At what share of Ge replaced by Sn does the lattice parameter c of SiGe3O8 (C2/m) reach 4.7338 Å, within 0.0200 Å? We answer this with PBEsol+D3 calculations in SIESTA. Keep the available settings in mind. They are 0, 33.3, 66.7 and 100 %, and nothing in between.

First run: at 33.3 %, we get 4.5025 Å. We are below the target, but one run gives no direction. The second run, at 100 %, gives 4.7231 Å. That is within the tolerance, so the search stops here.